### NaAlTe2 (I4/mcm): finding the biaxial strain in the (001) plane that gives the wanted band gap

At which biaxial strain in the (001) plane does the band gap of NaAlTe2 (I4/mcm) come to 2.65 eV, within 0.01 eV? We run GLLB-SC calculations in GPAW 26.7.0 to find out. Before these calculations, PBEsol relaxes all crystal structures. We restrict the search to -1.5, -1, -0.5 and 0 %, since the setup allows runs at these settings only.

The first result is 2.63 eV, at −0.5 %. Since the value is too low and one point gives no direction, we make a second run at −1.5 %. It yields 2.58 eV. By a linear estimate, the target lies at about −0.10 %. The run at 0 %, the nearest available setting, gives 2.66 eV. This falls within the tolerance, which completes the search in three runs.